**Target band gap for YTlBr4 (Cmmm): a scan over strain along [001] under uniaxial stress**

The target is a band gap of 2.785 eV for YTlBr4 (Cmmm), with a tolerance of 0.005 eV. The setting varied is the strain along [001] under uniaxial stress. Each run uses PBEsol in VASP 6.6.1. The set of possible settings was limited to 0, +0.75, +1.5 and +2.25 %.

The starting point is 0 %. It gives 2.752 eV. Since the first setting lies at one end of the range, a result that is too low leaves only one side open. The search moves to +0.75 %. This run gives 2.786 eV. This value meets the target of 2.785 eV within the tolerance. The search is complete.